Goal: find the share of Na replaced by Ag that brings the band gap of Na2Se (antifluorite) to 0.46 eV within 0.10 eV, using HSE03 calculations in VASP. Before these calculations, all structures had been relaxed with r2SCAN. Only the following settings can be run: 0, 37.5, 62.5 and 100 %.

At 37.5 % the result is 1.36 eV. That is too high, and one run does not tell me which direction to go, so I tried 62.5 % next. It gives 0.47 eV. That meets the target within tolerance. I ended the search after two runs.